The aim is to find the biaxial strain in the (100) plane at which Co2AuSn (P4/mmm) has a Fermi velocity of 1.92 ×10⁵ m/s (within 0.01 ×10⁵ m/s), using LDA (VWN) calculations carried out with FLEUR. All crystal structures were relaxed beforehand with PBEsol. Runs are restricted to -2, -1, 0, +1 and +2 %.

The first run, at 0 %, gives 1.89 ×10⁵ m/s. One value that is too low does not indicate how the setting should change, so −1 % is tried next and gives 1.92 ×10⁵ m/s. With this value inside the tolerance, the search is complete.